Among 13 crystals of two elements, the aim is one with a shear modulus of 21.26 GPa, give or take 3.00 GPa. The shear modulus is calculated with PET-OMat-S in UPET 0.3.1 for one candidate after another.

Earlier calculations already give the mean nearest-neighbour distance of each candidate, as the table shows.

| candidate | structure | mean nearest-neighbour distance (Å) |
|---|---|---|
| Co3Rh | Cu3Au type | 2.5608 |
| K4Sb3 | Cmcm | 3.3127 |
| BaGa2 | P6/mmm | 2.9282 |
| Fe4Ni | Fmmm | 2.4461 |
| CrNi5 | Cmmm | 2.4599 |
| Al5Co | R-3c | 2.7062 |
| Y2O3 | P-4m2 | 2.2740 |
| ZnAu3 | Cu3Au type | 2.8963 |
| TaP | P-62m | 2.4351 |
| Ge9Sn | Imm2 | 2.5134 |
| MnIr5 | Cmmm | 2.6984 |
| Al2S3 | R-3c | 2.3960 |
| VCu3 | P4/mmm | 2.5220 |

Earlier results for crystals of two elements show that those with a larger mean nearest-neighbour distance mostly have a lower shear modulus, which helps guide the choice.

First up is TaP, with a result of 38.59 GPa.

Too high, then. Next is VCu3, whose mean nearest-neighbour distance of 2.5220 Å is larger, and it yields 47.61 GPa.

The result for VCu3 moved away from the target, against the rule of thumb, so mean nearest-neighbour distance is not all that counts. The search goes on. Since the value is above the target, MnIr5 follows, its mean nearest-neighbour distance of 2.6984 Å being larger. It returns 185.57 GPa.

With MnIr5, the value drifts away from the target despite the rule of thumb. So mean nearest-neighbour distance is only part of the picture, and the search carries on. Since the value is above the target, K4Sb3 follows, its mean nearest-neighbour distance of 3.3127 Å being larger. It returns 8.91 GPa.

Since the value is below the target, BaGa2 follows, its mean nearest-neighbour distance of 2.9282 Å being smaller. It returns 20.54 GPa.

That matches the target of 21.26 GPa, so this crystal is the one sought.